A search over films that contain arsenic for a target ionisation energy

The search runs over 12 films that contain arsenic. The target ionisation energy is 6.737 eV, within 0.050 eV. One candidate at a time gets an r2SCAN calculation in the unnamed code. Here is the mean nearest-neighbour distance of each candidate. We know these from earlier calculations.

```
candidate,crystal structure,film,mean nearest-neighbour distance (Å)
CuAsS(100),Pnma,11.3 Å,2.25
GaInSbAs(11-20),R3m,4.3 Å,2.52
BAsO4(100),I-4,4.6 Å,1.48
LaAs2(001),P2_1/c,20.3 Å,2.67
Si3As3N(0001),P6_3/m,7.7 Å,2.03
KAg2AsO4(100),I-42m,14.7 Å,1.97
Cd2Ge2BiAs3(110),–,"8 Å, Bi at the surface",2.50
In5Sb2AsP2(010),Cm,4.4 Å,2.57
AlIn4Sb3As2(11-20),R3m,9.0 Å,2.66
GaIn4Bi3As2(100),I-4m2,9.2 Å,2.73
Al3Ga3Sb2As4(010),Cm,18.8 Å,2.48
GaAs(10-10),wurtzite,7.0 Å,2.40
```

Earlier results for films that contain arsenic show a trend. Those with a larger mean nearest-neighbour distance mostly have a lower ionisation energy. We use this to guide the choice.

We start with AlIn4Sb3As2(11-20). The result is 4.981 eV. We fell short. So we pick Si3As3N(0001), which has a smaller mean nearest-neighbour distance of 2.03 Å. The result is 4.979 eV. The rule of thumb fails for Si3As3N(0001). Its result is further from the target. The mean nearest-neighbour distance is only part of the picture. We fell short. So we pick BAsO4(100), which has a smaller mean nearest-neighbour distance of 1.48 Å. The result is 6.772 eV. That is close enough to the target. This crystal is the one, and it took three runs to find.